# Screening crystals that contain tellurium by mean nearest-neighbour distance

Which of 12 crystals that contain tellurium has a mean nearest-neighbour distance of 2.78 Å, within 0.02 Å? Each candidate is calculated in turn. The calculations use PBE in VASP 6.6.1.

For all candidates, the mean atomic mass is known in advance. The values follow.

| candidate | structure | mean atomic mass (u) |
|---|---|---|
| HgPbTe2 | P-4m2 | 165.75 |
| Zn2Cd3Te5 | Imm2 | 110.60 |
| Sb2Te2S | C2/m | 106.16 |
| Mg2Zn2TeS3 | Amm2 | 50.39 |
| GeSn3TeS7 | R3m | 65.06 |
| NiPtTe2 | P-3m1 | 127.24 |
| BaTiTe2H2 | Pmm2 | 73.74 |
| NbBiTe2 | P-3m1 | 139.27 |
| Mg4Cd2Te3Se2S | Cm | 74.57 |
| RuTeSe | Pmn2_1 | 102.55 |
| CuSnTeSe | R3m | 97.21 |
| Mg3Cd3Te2SeS3 | P31m | 70.04 |

The candidates are crystals that contain tellurium. For such crystals that contain tellurium, earlier results link a higher mean atomic mass with a larger mean nearest-neighbour distance in most cases. The choice relies on this link.

The first candidate is Mg2Zn2TeS3. Its mean nearest-neighbour distance comes out at 2.45 Å. This lies below the target. The search moves to a higher mean atomic mass. The candidate is Sb2Te2S (106.16 u), and it gives 2.84 Å. The last two results suggest, on a straight line, a mean atomic mass of about 97.58 u. The nearest candidate still open is CuSnTeSe (97.21 u). Its result is 2.78 Å. This crystal is the one sought. The search ends.